This section shows how to search a set of 13 crystals of three elements for a phonon-limited resistivity at 300 K of 10.4 μΩ cm, within 1.0 μΩ cm. The phonon-limited resistivity at 300 K of each candidate is calculated in turn with PBEsol in the unnamed code. The following table gives the Drude plasma energy for every candidate. These values were obtained in earlier calculations.

```
candidate,structure,Drude plasma energy (eV)
In4AuPd,P4/mmm,7.41
Ta2CuRu,P4mm,3.92
ZrNbN,P3m1,2.80
Ti2CuMo,Heusler,4.66
ZrTa2C3,P-3m1,6.30
LiCu2P2,I4/mmm,4.87
TaW2N3,P-6m2,6.08
LuRh3B,Pm-3m,3.80
Al2NiPt,P4/mmm,6.97
ZrTiGe,P4/nmm,3.63
Zr3C2N,I4/mmm,5.26
AlCo2Mo,P4/mmm,4.69
NbMoSi4,C2/m,3.94
```

Among crystals of three elements, a higher Drude plasma energy has mostly gone together with a lower phonon-limited resistivity at 300 K in earlier results. This helps us decide which candidate to try next. The first candidate is NbMoSi4, with a calculated phonon-limited resistivity at 300 K of 16.7 μΩ cm. This is too high, so we next choose a crystal with a higher Drude plasma energy: AlCo2Mo, whose Drude plasma energy is 4.69 eV. It gives 9.7 μΩ cm. This is the crystal we were looking for, and the search ends here after two runs.